The question is at which share of W replaced by Mo the mean nearest-neighbour distance of WO3 (P4/ncc) reaches 1.8058 Å, to within 0.0010 Å. We answer it by calculation with PBEsol in the unnamed plane-wave code. It is worth stating the constraint explicitly: the only settings available for runs are 0, 25, 50, 75 and 100 %.

At 50 %, the starting point, the result is 1.8107 Å. We are too high, but one run does not show which direction lowers the value. A second run at 75 % gives 1.8053 Å. That lies within the tolerance of the target, so the search ends here.